Task: find the biaxial strain in the (001) plane at which the density of TiO2 (Pbca) reaches 4.15 g/cm³, within 0.01 g/cm³. Calculations with Buckingham in LAMMPS answer this. Runs are possible only at -1.5, -0.75, 0, +0.75 and +1.5 %.

Run one: 0 %, giving 4.18 g/cm³. Current value: too high. It is known that stretching a crystal usually lowers its density. Accordingly, +0.75 % comes next and gives 4.15 g/cm³. Close enough to 4.15 g/cm³. The search stops after two runs.